The aim here is to find the strain along [010] under uniaxial stress at which the density of TaW3Si7Ge (Cm) equals 9.770 g/cm³ to within 0.010 g/cm³. The calculations use r2SCAN as implemented in the unnamed plane-wave code. Calculations are available only at 0, +1.5, +3 and +4.5 %.

The initial run is made at 0 % and gives 9.995 g/cm³. So far the value is too high. It is known that stretching a crystal usually lowers its density. The next run accordingly used +1.5 % and obtained 9.924 g/cm³. From a linear estimate through the last two points, the target lies at about +4.8 %. The next run therefore uses +4.5 % and gives 9.764 g/cm³. The value falls within the tolerance, which ends the search after three runs.